The share of O replaced by F at which the lattice parameter b of NbVO4 (Imm2) comes to 5.6506 Å, within 0.0200 Å, is sought. Calculations were performed with PBEsol in VASP 6.6.1. No settings other than 0, 6.25, 12.5 and 25 % were considered in the calculations.

At 0 %, the first run yields 6.1458 Å. A value that was too high was obtained in the first run, which used one of the two extreme settings. The remaining candidates all lay on one side, and 12.5 % was taken next. The result was 5.9539 Å. The target is estimated at about 32.3 % by a straight line through the two latest runs. The nearest setting that can be used is 25 %, and it gives 5.6500 Å. This value lies within the tolerance, so the search was concluded after three runs.